### Search among crystals that contain platinum for a given mean nearest-neighbour distance

Goal: which of 13 crystals that contain platinum has a mean nearest-neighbour distance of 2.790 Å, within 0.010 Å? Mean nearest-neighbour distance calculated one candidate at a time, with MS2 in VASP.

Known mean atomic mass for each candidate:

\begin{tabular}{lr}
\hline
candidate & mean atomic mass (u) \\
\hline
AgPt (P4/mmm) & 151.48 \\
Ga2Pt (antifluorite) & 111.51 \\
PtBi (NiAs type) & 202.03 \\
PtTe2 (CdI2 type) & 150.09 \\
PtSn2 (fluorite) & 144.17 \\
PdPt (P4/mmm) & 150.75 \\
ZnPt (P4/mmm) & 130.23 \\
Rb2PtC2 (P-3m1) & 78.01 \\
Cs2PtGe2 (P-3m1) & 121.23 \\
PdPt (R-3m) & 150.75 \\
AlAgPtRu2 (I4mm) & 106.41 \\
Al2Pt (antifluorite) & 83.01 \\
Al3Ni2Pt (P4/mmm) & 65.57 \\
\hline
\end{tabular}

Earlier results on crystals that contain platinum: mean atomic mass and mean nearest-neighbour distance mostly rise together. A higher mean atomic mass usually means a larger mean nearest-neighbour distance. This guides which candidate to try.

First candidate: ZnPt. Mean nearest-neighbour distance: 2.653 Å. This is below the target, so a crystal with a higher mean atomic mass is next: AgPt, with 151.48 u. It gives 2.747 Å. Too low a result points to a higher mean atomic mass, and PtBi, at 202.03 u, is calculated next, yielding 2.797 Å. This is the crystal we were looking for. The search ends.